This page tracks a search: what biaxial strain in the (11-20) plane brings the mean nearest-neighbour distance of LiO (P6_3/mmc) to 1.7858 Å, to within 0.0008 Å? The calculations use PBEsol in the unnamed plane-wave code. We can run the calculations only at -1, 0, +1 and +2 %.

The first run, at 0 %, gives 1.7828 Å. With the value too low, we turn to +2 %, because stretching a crystal usually moves its atoms apart. This run gives 1.7872 Å. A straight line through the last two points meets the target at roughly +1.4 %. At +1 %, the nearest setting, we get 1.7853 Å. That is close enough to the target of 1.7858 Å, and the search ends.

Here are all of these runs in one table, in the order we ran them.

\begin{tabular}{lr}
\hline
strain (\%) & mean nearest-neighbour distance (Å) \\
\hline
0 & 1.7828 \\
2 & 1.7872 \\
1 & 1.7853 \\
\hline
\end{tabular}